This page tracks a search among 11 crystals of space group Fmmm. The goal is a density of states near the Fermi level of 0.575 states/eV per atom, give or take 0.009 states/eV per atom. Candidates are calculated one by one with LDA in SIESTA 5.4.2.

The volume per atom of every candidate is already known from earlier calculations. Here they are.

```
candidate  volume per atom (Å³)
HfTaSi                   16.343
MgSnPb                   25.500
WMo2                     15.274
CdSnPb                   25.986
W2Mo                     15.377
W3Mo2                    15.349
AgSnPb                   23.716
TaW2                     15.924
TaNbSi                   15.580
Ta2W                     16.445
In3Sn2                   25.593
```

In earlier results for crystals of space group Fmmm, candidates whose volume per atom is larger mostly have a density of states near the Fermi level that is lower. We rely on this when choosing. The search begins with W2Mo, which gives 0.519 states/eV per atom. The result is below the target. The next candidate should have a smaller volume per atom. We take WMo2, whose volume per atom is 15.274 Å³, and get 0.571 states/eV per atom. This is the crystal the search was after. It took two runs to find it.